Using PET-MAD-S 1.6 in UPET, we compute the mean nearest-neighbour distance of 8 crystals of two elements one by one until a candidate reaches 2.533 Å within 0.030 Å. The table below lists the mean atomic mass, which we know in advance for all candidates.

| candidate | structure | mean atomic mass (u) |
|---|---|---|
| SnF2 | P4_12_12 | 52 |
| CsI | rock salt | 130 |
| Pt2Rh | I4/mmm | 164 |
| ZnPd3 | P6_3/mmc | 96 |
| GaAg3 | R-3m | 98 |
| Si4Ge | Imma | 37 |
| Ge3C | P3m1 | 57 |
| KB6 | Pm-3m | 15 |

In earlier results for crystals of two elements, crystals with a higher mean atomic mass mostly show a larger mean nearest-neighbour distance. The search relies on this trend. Ge3C comes first, with a calculated mean nearest-neighbour distance of 2.124 Å. To bring the value up, we move to GaAg3, which has a higher mean atomic mass (98 u). Its result is 2.888 Å. From a straight line through the two most recent results, the target corresponds to a mean atomic mass of about 79 u. The closest remaining crystal is ZnPd3 (96 u), with a result of 2.719 Å. After three runs, we close the search without a suitable crystal. To meet the target of 2.533 Å, the crystal needs a mean atomic mass between 57 u and 96 u according to the data and the search rule. No remaining candidate falls in this interval, and ZnPd3 comes closest at 2.719 Å.